For LaSb (rock salt), I want to know at which share of Sb replaced by Bi the mean nearest-neighbour distance equals 3.2395 Å to within 0.0030 Å. I run VASP 6.6.1 with PBEsol at a series of settings to find out. Runs are possible only at 0, 25, 50, 75 and 100 %, so the answer has to come from these settings.

At 0 % I get 3.2249 Å.

First run: extreme setting, value too low. Remaining settings lie on one side. Run at 25 % gives 3.2376 Å.

With that, the target of 3.2395 Å is met within the tolerance, after two runs in total.